The question is which of 8 crystals with the rutile structure reaches a minimum direct gap of 3.16 eV within 0.10 eV. Calculations with PBE in FLEUR address one candidate at a time.

Candidates, with mean atomic mass as already known:

```
candidate	mean atomic mass (u)
PbI2	154
SrCl2	53
ZnF2	34
PbCl2	93
MgH2	9
CaF2	26
CaCl2	37
PbBr2	122
```

Among crystals with the rutile structure, a higher mean atomic mass mostly goes with a smaller minimum direct gap, according to earlier results. The search uses this.

Candidate 1, ZnF2: minimum direct gap 3.53 eV. Above target. SrCl2, whose mean atomic mass is higher at 53 u, gives 5.25 eV. The result for SrCl2 moved away from the target, against the rule of thumb. Mean atomic mass is not all that counts. The search continues. A candidate with a higher mean atomic mass should bring the value down. The next one is PbBr2, whose mean atomic mass is 122 u, and it gives 2.77 eV. The value is too low. PbCl2, with a lower mean atomic mass of 93 u, comes next and gives 3.23 eV. This crystal matches the target of 3.16 eV. The search ends after four runs.